Search for a prescribed volume per atom among crystals of space group Pmmm that contain bromine

r2SCAN calculations in VASP 6.6.1, one candidate at a time, are used to find which of 12 crystals of space group Pmmm that contain bromine reaches a volume per atom of 39.88 Å³ within 0.70 Å³. The mean atomic mass, already known, is listed for each candidate:

| candidate | mean atomic mass (u) |
|---|---|
| CsSnI2Br | 117.1 |
| RbPbI2Br | 125.3 |
| CsPbI2Br | 134.8 |
| ZnCd2Br4F2 | 72.0 |
| TlPbI2Br | 149.1 |
| Cs2CdPbBr5Cl | 102.0 |
| CaMgSnPBr3 | 64.8 |
| Cs2CdPbBr3Cl3 | 93.1 |
| CsGeI2Br | 107.8 |
| Cs2CdPbBrCl5 | 84.3 |
| TaCuBr2F | 84.7 |
| CsSnIBrCl | 98.8 |

Among crystals of space group Pmmm that contain bromine, a higher mean atomic mass has mostly gone with a larger volume per atom in earlier results, and this guides the search.

First, TaCuBr2F is calculated: 22.49 Å³. To raise the result, the next candidate has a higher mean atomic mass: TlPbI2Br at 149.1 u, yielding 43.09 Å³. Joining the last two results by a straight line gives a mean atomic mass of about 139.1 u for the target. CsPbI2Br, with 134.8 u, is nearest and gives 46.01 Å³. Against the rule of thumb, the value for CsPbI2Br moved away from the target. The mean atomic mass is therefore only a partial guide, and the search proceeds. Since the value lies above the target, we turn to CsSnI2Br, whose mean atomic mass is lower at 117.1 u. It gives 44.27 Å³. This is too high, so a crystal with a lower mean atomic mass follows: Cs2CdPbBr5Cl (102.0 u), giving 37.38 Å³. From a straight line through the last two points, the target lies at a mean atomic mass near 107.5 u. We calculate CsGeI2Br (107.8 u) and obtain 39.40 Å³. The target is reached by CsGeI2Br, at 39.40 Å³.